## Biaxial strain in the (001) plane and the orbital moment of the most magnetic element of CoPd (Pmma): locating a target value

Find the biaxial strain in the (001) plane for which the orbital moment of the most magnetic element of CoPd (Pmma) equals 0.083 μB, within 0.001 μB. The calculations use PBEsol and run in VASP. Calculations are available only at -3, -1.5, 0, +1.5 and +3 %.

Start with 0 %. The calculation returns 0.092 μB. Too high. With one point we cannot tell which way to move. So we try -3 %. The result is 0.079 μB.

Fit a straight line to the last two points. The target falls at about -2.1 %. So the next run is at -1.5 %. It gives 0.085 μB. The settings -3 % and -1.5 % are neighbours. The target 0.083 μB lies between their results, but neither result is within the tolerance. The closest is -1.5 %, with 0.085 μB. A straight line between the two results reaches the target at about -2.0 %.

The next table sums up every run described above. The order is the order of the runs.

| strain (%) | orbital moment of the most magnetic element (μB) |
|---|---|
| 0 | 0.092 |
| -3 | 0.079 |
| -1.5 | 0.085 |